We seek the strain along [1-100] under uniaxial stress at which the minimum direct gap of MoS2 (P6_3/mmc) comes to 1.717 eV, within 0.006 eV. Each run is a calculation with rev-vdW-DF2 in VASP 6.6.1. Runs are possible at -3, -2, -1 and 0 % and at no other setting.

At 0 %, the calculation yields 1.670 eV. The opening run sat at one end of the range of settings. Its value is too low. This leaves only the settings on one side. The search continues with -2 %, which yields 1.759 eV. By a linear estimate, the target lies at about -1.1 %. The closest setting we can use is -1 %, which gives 1.713 eV. This value is close enough to the target of 1.717 eV. No further run is needed.

The runs discussed so far are summarised in the table below, in the sequence in which they were performed.

```
strain (%)	minimum direct gap (eV)
0	1.670
-2	1.759
-1	1.713
```